This entry determines the pressure at which the lattice parameter b of RuO4 (C2/c) reaches 4.5231 Å, within 0.0100 Å, using HSE06+D3 calculations in VASP. Calculations are available only at the following settings: 0, 1, 2 and 3 GPa.

The search begins at 3 GPa, with a result of 4.2420 Å.

Given that pressure usually shortens the lattice parameters, and that the present result is too low, the search continues with 2 GPa. The value there is 4.3070 Å.

The last step went the right way but not far enough, so the next run goes further, to 1 GPa. It gives 4.3930 Å.

On a straight line through the previous two results the target falls at about -0.5 GPa. Running at 0 GPa, the nearest setting, gives 4.5163 Å.

Here the result is close enough to 4.5231 Å to fall within the tolerance, which ends the search.

Listed in order of execution, the runs are as follows.

```
pressure (GPa)   b (Å)
3               4.2420
2               4.3070
1               4.3930
0               4.5163
```